Among 15 films that contain fluorine, a crystal with an electron affinity within 0.200 eV of 1.545 eV is sought. Each candidate is calculated in turn with r2SCAN, using the unnamed plane-wave code. The table below lists the band gap of each candidate from earlier calculations.

```
candidate           crystal structure                              film  band gap (eV)
ThNa2F6(10-10)                  P-62m                            20.7 Å          7.213
RbSbF6(11-20)                     R-3                             7.7 Å          6.426
BaCdPF(100)                    P4/nmm                            10.9 Å          1.244
Sr2NF(001)                      Fd-3m                            13.2 Å          1.199
LiCoF4(010)                    P2_1/c                             9.6 Å          0.892
K2TiF6(10-10)                   P-3m1                            19.8 Å          5.427
Si3SnF(100)                         –  13 Å, H-capped, F at the surface          0.940
Sr10N5Cl2F3(001)                    –           13 Å, Cl at the surface          1.498
MgFeF4(100)                      Cmmm                             6.7 Å          0.987
NaMgF3(001)                      Pnma                            10.7 Å          6.844
LaOF(0001)                       R-3m                            20.1 Å          4.493
Ca6Pb4S5F10(11-20)                  –           10 Å, Pb at the surface          2.594
KSrCO3F(11-20)                  P-6m2                            10.5 Å          4.298
KYF4(11-20)                         –             8 Å, K at the surface          7.239
La2SeNF(110)                     C2/m                            15.1 Å          2.407
```

Earlier results for films that contain fluorine show that those with a larger band gap mostly have a smaller electron affinity. This trend guides the choice of candidates. Starting with MgFeF4(100), the result is 4.401 eV. Being above the target, this calls for a larger band gap. LaOF(0001), at 4.493 eV, gives 1.299 eV. From a straight line through the two latest results, the target corresponds to a band gap of roughly 4.215 eV. Among the remaining crystals, KSrCO3F(11-20) (4.298 eV) is closest. Its result is 1.409 eV. The crystal matches the target value 1.545 eV within the tolerance, which ends the search.